Candidates: 10 films that contain lithium. Wanted: an ionisation energy of 8.094 eV, allowing 0.200 eV. Each is calculated in turn with LDA in SIESTA.

Previously calculated mean nearest-neighbour distance per candidate:

| candidate | crystal structure | film | mean nearest-neighbour distance (Å) |
|---|---|---|---|
| LiF(001) | – | 10 Å, Li at the surface | 1.9443 |
| Na2Li3F5(001) | – | 10 Å, Na at the surface | 1.9687 |
| Li2TiF6(001) | P4_2/mnm | 13.4 Å | 1.8702 |
| Na2LiBi(10-10) | – | 9 Å, Li at the surface | 2.8506 |
| Li2S(11-20) | P6_3/mmc | 3.9 Å | 2.3271 |
| LiGaO2(100) | Pna2_1 | 8.1 Å | 1.8013 |
| Li3Ag2F5(001) | – | 10 Å, Ag at the surface | 2.0113 |
| Na3Li2Cl5(001) | – | 14 Å, Li at the surface | 2.5674 |
| RbLiO(11-20) | P6_3/mmc | 5.1 Å | 2.0973 |
| LiBiO3(11-20) | R-3c | 5.4 Å | 2.0161 |

Within films that contain lithium, earlier results suggest that a larger mean nearest-neighbour distance mostly means a lower ionisation energy. Candidates picked with that in mind. Run 1: Na2LiBi(10-10), with an ionisation energy of 3.255 eV. That is below the target. Moved to a smaller mean nearest-neighbour distance with LiBiO3(11-20), at 2.0161 Å. Result: 7.062 eV. The value is too low, so the next pick has a smaller mean nearest-neighbour distance. Li2TiF6(001), with 1.8702 Å, gives 8.275 eV. This crystal meets the target of 8.094 eV. Search ended after three runs.